Question for this entry: which of the 9 crystals of space group Pm that contain sulfur reaches a density of 6.317 g/cm³ (within 0.100 g/cm³)? Each candidate gets its own rev-vdW-DF2 calculation in Quantum ESPRESSO.

The mean atomic mass is already known for every candidate and is listed below.

```
candidate     mean atomic mass (u)
Pb4TeSe2S                    143.3
Ge3SnTeSeS2                   75.9
Sn4AsS2Cl                     81.2
Ga4Tl4Se7S                   105.1
Ge2Sn2Te2SeS                  93.6
Pb8Se5S3                     134.3
Ge4TeSe2S                     76.0
Sn4TeSe2S                     99.1
Ge4Te3S                       88.2
```

Earlier results for crystals of space group Pm that contain sulfur show that those with a higher mean atomic mass mostly have a higher density. I use this to choose the next candidate. First run: Sn4TeSe2S, with a density of 5.800 g/cm³. The result is below the target, so I picked Ga4Tl4Se7S, with a higher mean atomic mass of 105.1 u. Result: 6.347 g/cm³. This is within tolerance, so the search ends here after two runs.